To find the pressure at which TaRuN2 (P-6) has a volume per atom of 10.573 Å³ (within 0.010 Å³), calculations were run with MACE-MPA-0 using MACE 0.3.16. The settings covered by the runs are 0, 1.5, 3 and 6 GPa. No other settings can be checked with this data.

The first setting tried is 0 GPa, and the result is 10.839 Å³. The current value is too high, and pressure lowers the volume per atom. The search therefore moves to 1.5 GPa, which gives 10.766 Å³. A linear estimate from the last two runs gives about 5.5 GPa. The next run is therefore at 6 GPa, the nearest available setting, and the result is 10.571 Å³. This is within the tolerance, and the search ends after three runs.